The target is a mean nearest-neighbour distance of 2.457 Å for Al6Ni5Cu (Cmmm), within 0.002 Å. To find the shear strain between [001] and [100] that gives it, runs with PBEsol in VASP were made. Only the following settings are available for the runs: 0, +1.2, +2.4 and +3.6 %.

A first run at 0 % results in 2.475 Å. Because the opening run already used the outermost setting and came out too high, the search could move in one direction only. The next run used +2.4 %, with the result 2.458 Å. With this, the search is complete after two runs.